**The density of Al4NiRhIr2 (P4mm) as a function of biaxial strain in the (001) plane**

We look for the biaxial strain in the (001) plane that brings the density of Al4NiRhIr2 (P4mm) to 10.22 g/cm³, to within 0.01 g/cm³, calculating with SevenNet-0 in SevenNet 0.13.0. The settings available for the runs were 0, +0.75, +1.5 and +2.25 %, and no others.

The first run, at +2.25 %, gives 10.08 g/cm³.

The value so far is too low. Since stretching a crystal usually lowers its density, the next setting should lie on the side that corrects this, so we try +0.75 %, which gives 10.22 g/cm³. The result is within the tolerance, so the search is complete after two runs in total.